The search covers 12 crystals of space group P2/m, with the goal of a volume per atom of 11.195 Å³ within 0.700 Å³. One candidate at a time is calculated with MACE-MPA-0, run in MACE.

The table below gives the known mean atomic mass of every candidate.

| candidate | mean atomic mass (u) |
|---|---|
| Pt3RhO8 | 68.01 |
| Ti3Ta2Ru5 | 101.09 |
| ZnNi2PdSb4 | 97.03 |
| Pb8Se5S3 | 134.29 |
| Ge2Sn4Se3S3 | 79.43 |
| WMoN | 97.93 |
| AlIn3Cu4O8 | 47.10 |
| Mg5CdO6 | 27.49 |
| ScAl2InN4 | 33.72 |
| Co2Cu | 60.47 |
| Pb8SeS7 | 122.56 |
| NaV2S4 | 36.16 |

Among crystals of space group P2/m, a higher mean atomic mass has mostly gone together with a larger volume per atom in earlier results, and the search uses this as a guide. The first calculation, for ZnNi2PdSb4, yields a volume per atom of 19.733 Å³. To bring the value down toward the target, we move to a lower mean atomic mass with Co2Cu, whose mean atomic mass is 60.47 u. Its result is 11.259 Å³. Its result matches the target of 11.195 Å³ within the tolerance, so the search stops after two runs with this crystal.